Which of 11 crystals of space group P-4m2 has a formation energy of -0.2321 eV/atom, within 0.0400 eV/atom? The formation energy is calculated with PET-OMat-S+D3(BJ) in UPET 0.3.1 for one candidate at a time.

Listed below is the mean atomic mass of every candidate, which is known in advance.

```
candidate   mean atomic mass (u)
CsNaMgSe2                  67.63
CuInS2                     60.62
Cd4TeS3                    84.18
HgZnTe2                   130.29
Hg2TeSe                   151.94
ZnHgCl4                    67.96
CsKMgSe2                   70.85
CsRbMgSe2                  80.12
AlGaIn2As4                 78.25
Ga2SbAs                    84.03
LiAlBr4                    58.92
```

Since earlier results for crystals of space group P-4m2 show a higher mean atomic mass mostly going with a higher formation energy, the candidates are chosen accordingly.

To begin with, Cd4TeS3 is calculated and yields -0.5796 eV/atom. Too low a result calls for a higher mean atomic mass, and HgZnTe2, with 130.29 u, gives -0.2248 eV/atom. Since this is within the tolerance of the target value, this crystal is the one that was looked for, found after two runs.